## The density across crystals that contain antimony and how to locate a target value

Using the unnamed code with r2SCAN, we calculate the density of one candidate at a time until one of the 11 crystals that contain antimony comes within 0.2 g/cm³ of 4.3 g/cm³. We do know one thing in advance: the mean atomic mass of each candidate, listed below.

\begin{tabular}{lrr}
\hline
candidate & structure & mean atomic mass (u) \\
\hline
Al2Ga2SbAs2P & P2 & 62.0 \\
Cu4BiSb3S8 & Pm & 67.8 \\
Zn3Sb2 & Pn-3m & 87.9 \\
ZrGeSb & P4/nmm & 95.2 \\
Al2In3Sb5 & Imm2 & 100.7 \\
Mg3SbAs & Cmme & 53.9 \\
Ga7Sb2As4P & R3m & 75.9 \\
Sr4NbSbS8 & C2/m & 58.7 \\
Ga3In3Sb2As2P2 & Pmm2 & 84.1 \\
Al4GaSb5 & Imm2 & 78.6 \\
NaPt4Sb2 & R-3m & 149.5 \\
\hline
\end{tabular}

We can use what is known about crystals that contain antimony. In earlier results, those with a higher mean atomic mass mostly had a higher density, and we choose the next candidate accordingly.

The first candidate is Sr4NbSbS8, and its density comes out as 3.7 g/cm³.

Too low. We therefore choose Cu4BiSb3S8, with a higher mean atomic mass of 67.8 u, and obtain 5.3 g/cm³.

A straight line through the last two results puts the target at a mean atomic mass of about 62.1 u. Of the candidates left, Al2Ga2SbAs2P comes nearest, with 62.0 u, and it gives 4.3 g/cm³.

So this crystal fits the target within the tolerance, and we stop here.